Which of 10 crystals that contain titanium has a density of states near the Fermi level of 1.01 states/eV per atom, to within 0.03 states/eV per atom? To answer this, the density of states near the Fermi level is calculated with r2SCAN in the unnamed plane-wave code for one candidate at a time.

Earlier calculations provide the volume per atom for every candidate, as given in the following table.

```json
[
  {"candidate": "TiTa2Mo3 (P4/mmm)", "volume per atom (Å³)": 16.35},
  {"candidate": "ZrTi5 (P-62m)", "volume per atom (Å³)": 18.35},
  {"candidate": "TiAlWC (P6_3mc)", "volume per atom (Å³)": 13.30},
  {"candidate": "TiTe (NiAs type)", "volume per atom (Å³)": 21.34},
  {"candidate": "Ti2Ga (P6_3/mmc)", "volume per atom (Å³)": 15.96},
  {"candidate": "ZrHfTi2N4 (Pmmm)", "volume per atom (Å³)": 10.80},
  {"candidate": "TiWC2 (P-4m2)", "volume per atom (Å³)": 12.90},
  {"candidate": "TiTaSi2 (R-3m)", "volume per atom (Å³)": 16.63},
  {"candidate": "Ti3Al2W3 (R32)", "volume per atom (Å³)": 15.76},
  {"candidate": "Ti2InB (P6_3/mmc)", "volume per atom (Å³)": 16.21}
]
```

For crystals that contain titanium, earlier results suggest that a larger volume per atom usually accompanies a higher density of states near the Fermi level, and the candidates are chosen with this in mind.

For TiAlWC, the first candidate, the calculation yields 0.42 states/eV per atom.

To raise the result, the search moves to a larger volume per atom, selecting ZrTi5 (18.35 Å³). The value obtained is 1.01 states/eV per atom.

With this value, the crystal meets the target of 1.01 states/eV per atom and the search is complete after two runs.